Search for a target Debye temperature among crystals of three elements

The aim is to find, among 15 crystals of three elements, one with a Debye temperature of 339.4 K to within 20.0 K. Candidates are calculated one after another using MACE-MPA-0 in MACE. Earlier calculations give the volume per atom of each candidate, as listed below.

<table>
<tr><th>candidate</th><th>structure</th><th>volume per atom (Å³)</th></tr>
<tr><td>ScRe6Ge6</td><td>P6/mmm</td><td>16.0</td></tr>
<tr><td>AlGa4N5</td><td>I-4</td><td>11.5</td></tr>
<tr><td>NbCrO4</td><td>Cmmm</td><td>11.3</td></tr>
<tr><td>FeNiSi2</td><td>Pmn2_1</td><td>11.8</td></tr>
<tr><td>LiMg2Ag</td><td>Heusler</td><td>18.6</td></tr>
<tr><td>CdSn2O5</td><td>Cmcm</td><td>14.6</td></tr>
<tr><td>TiVB2</td><td>P4/mmm</td><td>10.7</td></tr>
<tr><td>LiPdSn2</td><td>Heusler</td><td>19.8</td></tr>
<tr><td>Rb2PtH6</td><td>Fm-3m</td><td>17.0</td></tr>
<tr><td>MgHgS2</td><td>R3m</td><td>25.1</td></tr>
<tr><td>Hg3SeS2</td><td>Cm</td><td>28.4</td></tr>
<tr><td>TaNbSi</td><td>P3m1</td><td>17.2</td></tr>
<tr><td>ZrGeO4</td><td>Pmmm</td><td>11.7</td></tr>
<tr><td>TaMo3N4</td><td>P-3m1</td><td>10.2</td></tr>
<tr><td>AlInBi2</td><td>R3m</td><td>36.2</td></tr>
</table>

Among crystals of three elements, a larger volume per atom has mostly gone with a lower Debye temperature in earlier results. The choice of candidate follows this.

1. The search starts with Rb2PtH6, whose Debye temperature is found to be 175.0 K.
2. Since the result falls short of the target, the next candidate is ZrGeO4, with a smaller volume per atom of 11.7 Å³. Its result is 600.7 K.
3. A linear estimate puts the target at a volume per atom of about 15.0 Å³. Of the remaining crystals, CdSn2O5 is nearest, at 14.6 Å³, and it yields 329.6 K.

The result matches the target of 339.4 K within the tolerance, so this is the crystal that was looked for.